Tuning the volume per atom of CdS (zinc blende) by share of Cd replaced by Mg

For CdS (zinc blende), the share of Cd replaced by Mg is sought at which the volume per atom equals 24.28 Å³ within a tolerance of 0.10 Å³. The volume per atom is calculated with PBEsol using the unnamed plane-wave code. Calculations are available only at 0, 16.7, 66.7, 83.3 and 100 %.

A first calculation at 83.3 % yields 22.89 Å³. The value is too low, and one run alone does not indicate the direction of change. A second run at 16.7 % is therefore made, giving 24.32 Å³. This is within the tolerance of the target, and the search ends here. Interpolated between the calculated points, exactly 24.28 Å³ would be attained at about 18.6 %.